For SrTiO3 (cubic perovskite), we look for the strain along [111] under uniaxial stress at which the transverse strain comes to 0.76 % within 0.08 %. All runs use SevenNet-l3i5 and are done in SevenNet. Runs can be done at -3, -1.5, +1.5 and +3 %, but not at any setting in between or beyond.

We start at −1.5 % and get 0.38 %.

Physics helps here: a crystal that is stretched in one direction usually shrinks across it. As the current value is too low, we move to −3 %. The result is 0.78 %. That falls close enough to 0.76 %, and the search is done.